### Crystals of three elements screened for band gap

I used WC in SIESTA 5.4.2 to find which of 11 crystals of three elements reaches a band gap of 6.21 eV. The tolerance was 0.20 eV, and each run covered one candidate. Before these calculations, the structures were relaxed with LDA.

The mean atomic mass is already known for each candidate. Here it is:

| candidate | structure | mean atomic mass (u) |
|---|---|---|
| LaTaO4 | P-4m2 | 63.98 |
| AlGa2N3 | P3m1 | 34.74 |
| ScInN2 | Pna2_1 | 46.95 |
| BaPbH4 | P-6m2 | 58.09 |
| Ni2PtSi3 | P-4m2 | 66.12 |
| AgAuSb | P4/nmm | 142.20 |
| MgSiO3 | Pnma | 20.08 |
| Zr2Nb3N5 | R-3m | 53.12 |
| SnPbBi2 | P-6m2 | 185.97 |
| TaNbO5 | Pmn2_1 | 50.55 |
| LaAlO3 | R-3 | 42.78 |

Earlier results tell us something about crystals of three elements. When the mean atomic mass is higher, the band gap is mostly smaller. I relied on that. The search began with LaTaO4. That gives 1.88 eV. That is too low. So the next candidate has a lower mean atomic mass: MgSiO3, at 20.08 u. It gives 6.17 eV. That matches the target of 6.21 eV. The search ends with this crystal, after two runs.